**Finding a target volume per atom among crystals of space group Pmm2**

Which of 10 crystals of space group Pmm2 has a volume per atom of 32.49 Å³, within 0.40 Å³? We calculate the volume per atom one candidate at a time with HSE06 in the unnamed plane-wave code. The table below lists the known mean atomic mass of each candidate.

| candidate | mean atomic mass (u) |
|---|---|
| AlGa3Bi3P | 111.76 |
| AlGa3Sb3P | 79.05 |
| AlGa3Bi3N | 109.64 |
| InCuSeS | 72.35 |
| Ga2In2Bi3As | 133.87 |
| AlGa3Bi3As | 117.25 |
| Ga2In2Sb3As | 101.16 |
| Zn4SeS3 | 54.58 |
| Hg4SeS3 | 122.19 |
| Nb2SeS | 74.21 |

To choose candidates, we use a trend from earlier results: among crystals of space group Pmm2, a higher mean atomic mass mostly comes with a larger volume per atom.

First we compute AlGa3Sb3P and find a volume per atom of 26.64 Å³.

The value lies below the target, so the next candidate has a higher mean atomic mass: AlGa3Bi3N at 109.64 u, giving 25.15 Å³.

With AlGa3Bi3N, the value moves the wrong way, which shows that the mean atomic mass is not the only factor. We keep searching. Since the value is too low, we choose Ga2In2Bi3As, with a higher mean atomic mass of 133.87 u, and obtain 32.58 Å³.

That matches the target 32.49 Å³ within the tolerance, and the search stops at this crystal after three runs.